The question for HgZnTe2 (P-4m2) is at which biaxial strain in the (001) plane its density reaches 6.914 g/cm³, within 0.004 g/cm³. We answer it with Stillinger-Weber calculations in LAMMPS. The calculations can be done at 0, +0.5, +1 and +1.5 % and at no other settings.

The search begins at +1 %, with a result of 6.940 g/cm³. Our current value was too high. Physics helps here: stretching a crystal usually lowers its density. That fixes the side of the next setting, +1.5 %, and the run there gave 6.912 g/cm³. This lies close enough to the target value of 6.914 g/cm³, so no further runs are needed.